### Finding the pressure at which Rh (fcc) reaches a target density

Which pressure gives Rh (fcc) a density of 12.187 g/cm³, allowing 0.030 g/cm³? The answer comes from calculations with GFN1-xTB, run in tblite. Runs can only be done at 0, 2.5, 5, 7.5 and 10 GPa. Nothing in between is available.

At 0 GPa, the first calculation yields 12.017 g/cm³. The value so far is too low. Since pressure raises the density, the next run moves to 5 GPa, which gives 12.311 g/cm³. Joining the last two results by a straight line gives about 2.9 GPa for the target. At 2.5 GPa, the nearest setting, the result is 12.168 g/cm³. This lies within the tolerance, and the search ends.